# Crystals of two elements screened for a wanted maximum zone-centre phonon frequency without LO shift

The aim was to find, among 9 crystals of two elements, a crystal with a maximum zone-centre phonon frequency without LO shift of 478 cm⁻¹ within 10 cm⁻¹. Calculations used LDA in CP2K, one candidate after another. Earlier calculations provide the mean nearest-neighbour distance for all candidates. The table lists them.

| candidate | mean nearest-neighbour distance (Å) |
|---|---|
| Tl2Te5 (I4/m) | 2.914 |
| ZnSe (zinc blende) | 2.420 |
| InSe (P6_3/mmc) | 2.628 |
| Si2Ge (Imm2) | 2.346 |
| SiGe3 (P2_1/m) | 2.382 |
| MoN (WC type) | 2.160 |
| InSe (R3m) | 2.629 |
| AlFe3 (Fm-3m) | 2.427 |
| TeSe3 (P4/mmm) | 2.865 |

For crystals of two elements, earlier results show that the maximum zone-centre phonon frequency without LO shift is mostly lower where the mean nearest-neighbour distance is larger. The search made use of this. MoN was calculated first. It gives 528 cm⁻¹. The result exceeds the target. Si2Ge, with its larger mean nearest-neighbour distance of 2.346 Å, gives 489 cm⁻¹. A linear estimate places the target near a mean nearest-neighbour distance of 2.398 Å. The closest remaining candidate is SiGe3, with 2.382 Å, which gives 477 cm⁻¹. It is therefore the crystal we were looking for. The search took three runs.